This search looks for the pressure at which BeO (wurtzite) has a volume per atom of 6.499 Å³, within 0.020 Å³. Each run uses LDA in ABINIT. Runs are available only at 0, 5, 10 and 20 GPa.

The search starts at 0 GPa. The result is 6.632 Å³. The last result was too high. The next setting was chosen on the side indicated by a known effect. That effect is that pressure lowers the volume per atom. With 10 GPa, the value is 6.373 Å³. A linear estimate from the last two runs puts the target near 5.1 GPa. The closest setting is 5 GPa, which gives 6.496 Å³. No further runs are needed. The tolerance is met.